A worked example: setting the density of states near the Fermi level of NbN (WC type) through the thickness of a film with (11-20) faces

Our question concerns NbN (WC type): for which thickness of a film with (11-20) faces is its density of states near the Fermi level equal to 0.562 states/eV per atom, within a tolerance of 0.002 states/eV per atom? We answer it by calculation, using CP2K 2026.2 with PBEsol. Before these calculations were made, the structures were relaxed with PBE. In the present case, a calculation can be run at 4.4, 5.9, 7.4 and 8.9 Å only.

We begin at 7.4 Å and obtain 0.568 states/eV per atom. The value is above the target, but one run alone does not show which way to move. A second run at 4.4 Å yields 0.791 states/eV per atom. Since the last step took us further from the target, we try 8.9 Å, on the opposite side. The result is 0.562 states/eV per atom. The result meets the target of 0.562 states/eV per atom within the tolerance, and no further runs are needed.